### Crystals of four elements screened for density

Which of 12 crystals of four elements has a density of 5.87 g/cm³ within 0.30 g/cm³? Candidates are calculated one after the other with PBEsol in GPAW.

The mean atomic mass of each candidate is already known and is listed below.

\begin{tabular}{lrr}
\hline
candidate & structure & mean atomic mass (u) \\
\hline
ZnCdAsCl & P-6m2 & 72 \\
Hf2NiPt5Si8 & Pm & 101 \\
HfW3Si6Ge2 & Cm & 87 \\
LuY2ScO6 & P-6m2 & 49 \\
Ti2TaAl2W3 & C2 & 110 \\
MgSiAsP & I2\_12\_12\_1 & 40 \\
K2Be2SbAs & P-6m2 & 49 \\
NaSr2TaS6 & Fm-3m & 57 \\
TiTaNbC3 & I4mm & 60 \\
Al4NiCuIr2 & Cmmm & 77 \\
Al6SbAs2P3 & C2 & 44 \\
CaLi3GaTe4 & P-43m & 71 \\
\hline
\end{tabular}

Earlier results show that densities of crystals of four elements mostly rise with their mean atomic masses. The choice of candidates follows this.

For TiTaNbC3, the first candidate, the calculated density is 9.28 g/cm³. Since the value is above the target, MgSiAsP is chosen next for its lower mean atomic mass of 40 u. It yields 2.98 g/cm³. The result falls short of the target. The next candidate has a higher mean atomic mass: LuY2ScO6 (49 u), which gives 5.93 g/cm³. The result matches the target, which identifies this crystal as the one sought and ends the search.